Suppose we need Ni4SiGe (P-6m2) with a lattice parameter c of 4.9749 Å, within 0.0060 Å. Which pressure achieves this? Calculations with PET-OMat-S in UPET will tell. Calculations are available only at the following settings: 0, 3, 6, 9 and 12 GPa.

Starting at 12 GPa, the calculation yields 4.9322 Å.
Physics tells us that pressure usually shortens the lattice parameters. With the current value too low, the search moves to 6 GPa, which gives 4.9888 Å.
The results at 6 GPa and 12 GPa bracket the target. At 9 GPa, in between, we obtain 4.9593 Å.
Here the search ends without success. The results for 6 GPa and 9 GPa, two neighbouring settings, bracket the target of 4.9749 Å, and neither is close enough. We report 6 GPa as the closest, with 4.9888 Å. A straight line between the two would reach the target at about 7.4 GPa.